Task: find which of 15 crystals of three elements has a Debye temperature of 319.57 K, within 20.00 K. Debye temperature calculated one candidate at a time with MACE-MPA-0 in MACE. Listed below: candidates and mean atomic mass (known beforehand).

| candidate | structure | mean atomic mass (u) |
|---|---|---|
| ZrWS4 | I-4 | 67.22 |
| VCrO3 | R32 | 30.19 |
| Cu5AgSn2 | Pm | 82.88 |
| Ge3Sn2C | P3m1 | 77.89 |
| MnFe3Co2 | P-3m1 | 56.72 |
| GaIn4Sb5 | Imm2 | 113.78 |
| PdPtSe4 | P2_1/c | 102.90 |
| Sc3InO | Pm-3m | 53.14 |
| ReMo2O9 | P-3m1 | 43.51 |
| ScAsO4 | I4_1/a | 30.65 |
| MgTiSe3 | Cm | 61.82 |
| TaNb3N4 | P3m1 | 64.46 |
| CsTaCl3 | P6_3/mmc | 84.04 |
| Zn3Cu2O5 | R3m | 40.32 |
| ZrAl5C6 | C2/m | 24.85 |

The choice of candidates relies on earlier results for crystals of three elements, in which a higher mean atomic mass has mostly come with a lower Debye temperature. Cu5AgSn2 first. Result 235.19 K. To bring the result up, ZrWS4 is calculated next, with a lower mean atomic mass of 67.22 u. It gives 108.12 K. ZrWS4 moved the result away from the target, against the rule of thumb. Mean atomic mass does not decide alone. Search continues. To bring the result up, ScAsO4 is calculated next, with a lower mean atomic mass of 30.65 u. It gives 528.16 K. Estimate by straight line: mean atomic mass ≈ 48.81 u. Next Sc3InO (53.14 u): 442.53 K. Above target, so higher mean atomic mass next: TaNb3N4, mean atomic mass 64.46 u, gives 323.25 K. This is the crystal sought. Search closed.